Target: an effective electron mass of 0.44 mₑ, within 0.02 mₑ. Candidates: 14 crystals that contain aluminium. Method: PBE+D4 in CP2K, one calculation per candidate.

Here is the band gap for each candidate, taken from earlier calculations.

| candidate | band gap (eV) |
|---|---|
| Al6Sb3AsP2 (Pmm2) | 0.87 |
| Al4TeSe2S (P3m1) | 0.64 |
| AlGa2InAs4 (P-4m2) | 0.37 |
| Al4Sb2AsP (Pm) | 0.65 |
| AlP (wurtzite) | 2.07 |
| Al3GaInP5 (Imm2) | 1.43 |
| Al3InSb2As2 (Amm2) | 0.36 |
| Al4SbAs2P (Pmm2) | 0.71 |
| AlCuCl4 (P2/m) | 1.45 |
| AlGa2In3P6 (P31m) | 0.95 |
| Li2AlGaO4 (Pc) | 4.02 |
| Al3GaInSb5 (Cm) | 0.68 |
| AlGa7As7P (Cm) | 0.62 |
| AlGa2As2P (Imm2) | 1.11 |

The choice is guided by a trend seen earlier for crystals that contain aluminium: those with a larger band gap tend to have a larger effective electron mass.

For the first candidate, AlGa2In3P6, the calculated effective electron mass is 0.12 mₑ.

That is too low, so a crystal with a larger band gap is next: AlP, whose band gap is 2.07 eV. It gives 0.32 mₑ.

Since the value falls short, we turn to Li2AlGaO4, with a larger band gap of 4.02 eV. The result is 0.45 mₑ.

That is a match, which ends the search after three runs.